Reaching a target strain normal to the plane in Fe3N (P6_322) by adjusting the biaxial strain in the (11-20) plane

At what biaxial strain in the (11-20) plane does the strain normal to the plane of Fe3N (P6_322) come to -1.01 %, within 0.20 %? Calculations with PBEsol in VASP answer this. The available settings are limited to -2, -1, +1 and +2 %.

The first run, at -2 %, gives 1.90 %.
Our current value is too high, and a crystal that is stretched in a plane usually gets thinner across it. The search therefore moves to +1 %, which gives -0.93 %.
That is within the tolerance, so the search ends here.